# Adjustment of biaxial strain in the (0001) plane to reach the required strain normal to the plane of Ti4AlN3 (P6_3/mmc)

At which biaxial strain in the (0001) plane does the strain normal to the plane of Ti4AlN3 (P6_3/mmc) come to −1.8 %, within 0.2 %? Calculations with CHGNet 0.3.0 in the chgnet package answer this. Only the settings -1.6, -0.8, +0.8 and +1.6 % can be run.

At −1.6 %, the first result is 1.8 %. Status: too high. Because a crystal that is stretched in a plane usually gets thinner across it, the search moves to +0.8 %, which yields −0.9 %. Drawing a straight line through the last two points puts the target near +1.60 %. The run at +1.6 %, the closest available setting, gives −1.8 %. The target of −1.8 % is met within tolerance, and the search stops here.